Which biaxial strain in the (0001) plane gives SiSn2C (R3m) the wanted density

Calculations with PBE in GPAW determine at which biaxial strain in the (0001) plane the density of SiSn2C (R3m) reaches 5.358 g/cm³, to within 0.008 g/cm³. The accessible settings are limited to -1, -0.5, 0, +0.5 and +1 %.

The search starts at 0 %, which gives 5.270 g/cm³. So far the result is too low. Because stretching a crystal usually lowers its density, the search moves to -1 %. The result there is 5.353 g/cm³. The value falls within the tolerance, and no further runs are needed.